Which biaxial strain in the (001) plane puts the mean nearest-neighbour distance of NbNO (P2_1/c) at 2.044 Å, allowing 0.003 Å either way? Runs with MACE-MPA-0 in MACE 0.3.16 provide the answer. Runs were possible at a fixed set of values, namely -1.5, 0, +1.5 and +3 %.

A first run at +3 % returns 2.077 Å.

The result is too high. Basic physics says that stretching a crystal usually moves its atoms apart. This makes 0 % the sensible next setting. It returns 2.045 Å. That is within the tolerance, so the search ends here.